**Matching a set density of states near the Fermi level within a group of crystals of space group P4mm**

Which of 8 crystals of space group P4mm has a density of states near the Fermi level of 0.484 states/eV per atom, within 0.010 states/eV per atom? The density of states near the Fermi level is calculated with optB88-vdW in VASP, one candidate at a time.

Volume per atom for each candidate, from earlier calculations:

```
candidate  volume per atom (Å³)
TiTaW2                     16.6
NiRuSi2                    12.7
Ta3W3N4                    11.8
Sb4PI                      31.0
WMoSi3Ge                   14.3
TaCuW2                     15.6
CuBiO2                     14.6
TaW2Mo                     16.5
```

The choice is guided by earlier results for crystals of space group P4mm: a larger volume per atom mostly means a higher density of states near the Fermi level. Ta3W3N4 comes first and yields 0.300 states/eV per atom. Too low. Next is TaCuW2, whose volume per atom is larger (15.6 Å³). Result: 0.480 states/eV per atom. The result meets 0.484 states/eV per atom within the tolerance, and this crystal is the one looked for.